Among 13 crystals of four elements, one with a formation energy of -0.8641 eV/atom to within 0.1000 eV/atom was sought. Candidates were calculated one at a time with r2SCAN in the unnamed plane-wave code. The mean nearest-neighbour distance of each candidate, known from earlier calculations, is listed in the following table.

```
candidate             mean nearest-neighbour distance (Å)
Co3Ru3WMo (Pm)                                     2.5631
ZnInAsTe (R3m)                                     2.5411
Zn2CdSe2S (P3m1)                                   2.4230
ZrHf2TiN4 (P4mm)                                   2.1918
Ba4Zr3SnO12 (P4/mmm)                               2.2574
Cr2GeO4F2 (Pnma)                                   1.8311
Zr4PdPt3Ge4 (P-43m)                                2.6630
LiTaCu2S4 (P-42m)                                  2.3388
AlGaIn2P4 (R3m)                                    2.4113
ScAlAg2O4 (P-3m1)                                  2.0377
Ba4Zr3TiO12 (P4/mmm)                               2.2239
In2CdSiO6 (P-6m2)                                  1.9321
MgZn2Cd3O6 (P3m1)                                  2.0311
```

For crystals of four elements, earlier results indicate that the formation energy is mostly higher where the mean nearest-neighbour distance is larger. This relation was used to choose candidates. Calculation starts with Ba4Zr3TiO12, which gives -3.5400 eV/atom. Since the value is below the target, the next choice is Co3Ru3WMo, whose mean nearest-neighbour distance is larger at 2.5631 Å. The result is 0.0404 eV/atom. Joining the last two results by a straight line gives an estimated mean nearest-neighbour distance of about 2.4774 Å, and Zn2CdSe2S, with 2.4230 Å, is the closest candidate left. Its result is -0.8420 eV/atom. This matches -0.8641 eV/atom within the tolerance, and the search ends with this crystal.